Target: a minimum direct gap of 2.26 eV for HfSnO4 (Cmmm), within 0.01 eV, set by biaxial strain in the (100) plane. Runs use PBE in FLEUR MaX-R8.1. Settings other than -0.8, 0, +0.8 and +1.6 % are not available.

A first run at +1.6 % yields 2.01 eV. The first run used an extreme setting and gave a value that is too low, which leaves settings on one side only. The next is +0.8 %, giving 2.09 eV. A linear estimate from the last two runs puts the target near −0.90 %. The closest setting available is −0.8 %, which gives 2.26 eV. The target 2.26 eV is met within the tolerance, which ends the search after three runs.